The band gap of 11 films that contain scandium is calculated one candidate after another with r2SCAN in VASP, until one is within 0.100 eV of 0.711 eV. Earlier calculations provide the mean nearest-neighbour distance for all candidates, as listed below.

```
candidate          crystal structure    film  mean nearest-neighbour distance (Å)
Cs2ScCoBr6(10-10)              P-3m1  13.1 Å                                 2.86
Sc2AlIn3N6(010)                 C2/m   4.8 Å                                 2.12
Sc3AlN4(11-20)                  R-3m   4.7 Å                                 2.06
ScNbO4(001)                     P2/c   7.6 Å                                 1.92
Sc2Al(10-10)                P6_3/mmc  12.6 Å                                 2.88
ScAuSi(11-20)                  P-6m2   6.3 Å                                 2.59
Sc2O3(0001)                    P-3m1  16.7 Å                                 2.11
ScAl3N4(11-20)                  P3m1   8.0 Å                                 1.87
ScAl2GaO6(10-10)               P-3m1  10.9 Å                                 1.87
YSc4N5(100)                     I4/m  10.8 Å                                 2.16
ScInO3(11-20)                    R3c   8.1 Å                                 2.05
```

The choice was guided by earlier results for films that contain scandium, in which a larger mean nearest-neighbour distance mostly comes with a smaller band gap. ScAl3N4(11-20) is calculated first. Its band gap is 2.946 eV. Because the result is too high, ScAuSi(11-20) is calculated next, as its mean nearest-neighbour distance of 2.59 Å is larger. It gives 0.000 eV. Too low a value calls for a smaller mean nearest-neighbour distance. The next candidate, YSc4N5(100) with 2.16 Å, gives 0.718 eV. This crystal is therefore the one that was looked for.